Calculations with SevenNet 0.13.0 at the SevenNet-l3i5 level are used to find the pressure at which Cu2O (Pn-3m) has a volume per atom of 12.6 Å³ ± 0.1 Å³. Runs exist for 0, 4, 8 and 16 GPa only. Other settings are not covered.

The search starts at 0 GPa, which gives 13.1 Å³.

4 GPa is chosen next. The value so far is too high, and pressure lowers the volume per atom. The run with 4 GPa gives 12.6 Å³. That lies within the tolerance, so no further runs are made.